## Target density for ZrTe (WC type): search over biaxial strain in the (0001) plane

The question for ZrTe (WC type) is which biaxial strain in the (0001) plane gives a density of 7.365 g/cm³ within 0.009 g/cm³. Runs with PBE in VASP 6.6.1 settle it. The setting can take the values -0.75, 0, +0.75 and +1.5 %, and runs at intermediate settings are not possible.

A first run at 0 % yields 7.489 g/cm³. So far the result is too high. It is known that stretching a crystal usually lowers its density. This points to +1.5 % as the next setting, which yields 7.363 g/cm³. This is within the tolerance, so the search stops here. By interpolation, the setting for exactly 7.365 g/cm³ lies near +1.476 %.